To identify which of 11 crystals of space group R3m that contain antimony has a mean nearest-neighbour distance of 2.677 Å within 0.020 Å, we compute the mean nearest-neighbour distance of individual candidates sequentially with PBEsol in VASP 6.6.1.

The candidates and their known mean atomic mass are listed as follows.

```
candidate       mean atomic mass (u)
In2B3Sb5                          87
Al5SbAs4                          56
AlSbPN                            48
Tl3SbTe3                         160
ZnInSbTe                         107
Li2Cd2SbN                         62
Ga7Sb2P5                          63
Ga4In4Bi3SbAs4                   112
HgGeSb2                          129
Al7Sb6As                          71
In2BiSb                          140
```

For crystals of space group R3m that contain antimony, prior data suggest that the mean atomic mass and the mean nearest-neighbour distance rise together: a higher mean atomic mass mostly coincides with a larger mean nearest-neighbour distance. This relation is used to guide the search.

For the first candidate, Al5SbAs4, the calculation yields 2.477 Å.

This result is too low, so a crystal with a higher mean atomic mass is chosen next: In2B3Sb5, with a mean atomic mass of 87 u. It gives 2.389 Å.

For In2B3Sb5, the value departed from the target against expectation, so the mean atomic mass alone does not determine the outcome. The search proceeds nonetheless. With the result too low, HgGeSb2 is selected for its higher mean atomic mass (129 u). Its calculated value is 2.687 Å.

Its result meets the target of 2.677 Å, so this is the crystal that was looked for.